**Searching crystals that contain aluminium for a given formation energy**

The aim is to find, among 11 crystals that contain aluminium, a crystal whose formation energy is -0.3467 eV/atom, to within 0.0700 eV/atom. Candidates are calculated one after the other using PBE+D3 in CP2K 2026.2.

Here are the candidates together with their mean nearest-neighbour distance, as found in earlier calculations.

```
candidate      structure  mean nearest-neighbour distance (Å)
AlSb         zinc blende                                2.684
AlGaIn2O6             R3                                1.980
AlIn2AsP2           P3m1                                2.488
AlAgTe2             Amm2                                2.777
CaAl2In2            Imm2                                2.837
AlGaInAs3           P3m1                                2.507
AlGa2InSe6            Cm                                2.520
Al5Cd               P2/m                                2.812
Lu2AlGaO6           C2/m                                1.990
AlIn3SbAs3          P3m1                                2.647
Al3In2Sb4As         Imm2                                2.673
```

The choice here is guided by earlier results for crystals that contain aluminium, where a larger mean nearest-neighbour distance has mostly come with a higher formation energy. The first crystal calculated is CaAl2In2. Its formation energy is -0.1806 eV/atom. That is above the target. Next comes AlAgTe2, with a smaller mean nearest-neighbour distance of 2.777 Å, and it gives -0.1312 eV/atom. AlAgTe2 breaks the rule of thumb, moving away from the target. So the mean nearest-neighbour distance is only a rough guide, and the search goes on from here. Since the result is above the target, a crystal with a smaller mean nearest-neighbour distance comes next. AlSb, at 2.684 Å, gives -0.1608 eV/atom. That is too high, so the next candidate has a smaller mean nearest-neighbour distance: AlIn3SbAs3, with 2.647 Å. It gives -0.2091 eV/atom. To bring the value down, a crystal with a smaller mean nearest-neighbour distance is needed. AlGaInAs3, with a mean nearest-neighbour distance of 2.507 Å, gives -0.3214 eV/atom. That matches -0.3467 eV/atom within the tolerance, so this crystal is the one sought, found after five runs.